**Screening crystals that contain silicon by density of states near the Fermi level**

This search goes through 8 crystals that contain silicon looking for a density of states near the Fermi level of 0.10 states/eV per atom within 0.02 states/eV per atom. The density of states near the Fermi level of each candidate comes from a separate revPBE calculation in FLEUR MaX-R8.1. Before these calculations, the crystal structures had been relaxed with r2SCAN. For every candidate the mean atomic mass is known in advance, as shown here.

```
candidate   structure  mean atomic mass (u)
ZrSi             Cmmm                    60
TiSi             Cmmm                    38
SiGe3Pb2           Cm                   110
HfSi             Cmmm                   103
HfTi2VSi4        Pmmm                    55
TiTaSiGe         Pmmn                    82
HfTi2TaSi4       Pmmm                    71
Si5Sn2Pb         Cmm2                    73
```

Among crystals that contain silicon, a higher mean atomic mass has mostly gone with a lower density of states near the Fermi level in earlier results, and the search uses this to choose candidates.

The first candidate is HfTi2TaSi4, and its density of states near the Fermi level comes out at 0.57 states/eV per atom. That is too high, so we move to a crystal with a higher mean atomic mass: SiGe3Pb2, at 110 u. It gives 0.11 states/eV per atom. Since the value is within the tolerance, this is the crystal the search was meant to find.